### The electron affinity across films with (11-20) faces and how to locate a target value

The task is to find, among 9 films with (11-20) faces, one whose electron affinity is 4.37 eV to within 0.05 eV. Each candidate is calculated in turn with HSEsol in VASP 6.6.1. Keep in mind that the structures were not relaxed with the same method: the relaxation was done with PBE.

Before starting, it helps to look at what is already known. The band gap of each candidate has been calculated before and is given below.

| candidate | crystal structure | film | band gap (eV) |
|---|---|---|---|
| PbSnS2(11-20) | R-3m | 4.2 Å | 2.1 |
| GaInSb2(11-20) | R3m | 6.8 Å | 0.7 |
| AlIn2As2P(11-20) | P3m1 | 8.4 Å | 1.9 |
| MgZnO2(11-20) | R3m | 6.5 Å | 3.6 |
| NaAuTe(11-20) | P6_3/mmc | 9.4 Å | 2.8 |
| InCuO2(11-20) | P6_3/mmc | 8.4 Å | 1.4 |
| NaYbS2(11-20) | R-3m | 5.9 Å | 2.7 |
| CuAgCl2(11-20) | P3m1 | 5.9 Å | 3.1 |
| AlInSbP(11-20) | P3m1 | 6.5 Å | 1.4 |

Among films with (11-20) faces, a larger band gap has mostly gone with a smaller electron affinity in earlier results. This tells us where to look first.

We start with PbSnS2(11-20). Its electron affinity is 3.19 eV.

The result is below the target, so the next candidate should have a smaller band gap. We take GaInSb2(11-20), whose band gap is 0.7 eV, and get 4.39 eV.

This result agrees with 4.37 eV within the tolerance, and the search ends with this crystal after two runs.